Using r2SCAN-L in VASP, we calculate the uniaxial stress of Al2Ir (antifluorite) at several settings of the strain along [111] under uniaxial stress, looking for the one that gives 2.2 GPa within 0.3 GPa. Runs are available at -2, -1, +1 and +2 % and at no other settings.

A first calculation at −2 % yields −2.9 GPa.
It helps to recall that more stretching needs more tensile stress. With the value too low, this points us toward −1 %, which gives −1.4 GPa.
A straight line through the last two runs reaches the target at about +1.4 %. The nearest available setting is +1 %, which gives 1.1 GPa.
A linear estimate from the last two runs points to about +1.9 %. The nearest setting available is +2 %, and there the result is 2.4 GPa.
We are now close enough to the target of 2.2 GPa, and the search is complete after four runs.